Which of 16 crystals of space group R3 has an elastic constant C11 of 255 GPa, within 9 GPa? We calculate the elastic constant C11 of one candidate at a time with SevenNet-0 in SevenNet.

The table below shows the formation energy of every candidate, taken from earlier calculations.

```
candidate  formation energy (eV/atom)
YAl2GaO6                       −2.799
Ti2GaCuO6                      −2.287
AlGaO3                         −2.391
HfZn2PbO6                      −1.846
Ni3RuSi4                       −0.541
Li2IrReO6                      −1.514
YGaIn2O6                       −2.125
LaLuYAlO6                      −3.326
Cu2GeSnO6                      −1.123
Ni4Si3Ge                       −0.386
LaLu2AlO6                      −3.360
Ga6AsP5                        −0.415
Mg2SiSnO6                      −2.383
Mg2HfSnO6                      −2.663
LuAl2GaO6                      −2.866
In6AsP5                        −0.214
```

Earlier results for crystals of space group R3 show that those with a higher formation energy mostly have a lower elastic constant C11. This trend guides the choice of candidates.

1. The first candidate is Li2IrReO6, and its elastic constant C11 comes out at 208 GPa.
2. The result falls short. The next candidate, YGaIn2O6, has a lower formation energy of −2.125 eV/atom and yields 250 GPa.

The result meets the target of 255 GPa, so this crystal is the answer.